**Adjusting the pressure to obtain a target lattice parameter c for Al2GaP2N (P3m1)**

Calculations with revPBE+D3(BJ) in Quantum ESPRESSO were used to establish the pressure at which Al2GaP2N (P3m1) attained a lattice parameter c of 8.8101 Å, with a tolerance of 0.0050 Å. The grid of settings comprised 0, 1.5, 3 and 4.5 GPa only.

Starting at 0 GPa, we obtained 8.9004 Å.

Because pressure usually shortens the lattice parameters, and the result up to that point was too high, 1.5 GPa was chosen next. It gave 8.8683 Å.

From the last two points, a linear estimate put the target at roughly 4.2 GPa. The closest setting, 4.5 GPa, was used next and gave 8.8090 Å.

This lay close enough to the target of 8.8101 Å, and the search stopped after three runs.

The following table summarizes every run carried out for this section, in chronological order.

| pressure (GPa) | c (Å) |
|---|---|
| 0 | 8.9004 |
| 1.5 | 8.8683 |
| 4.5 | 8.8090 |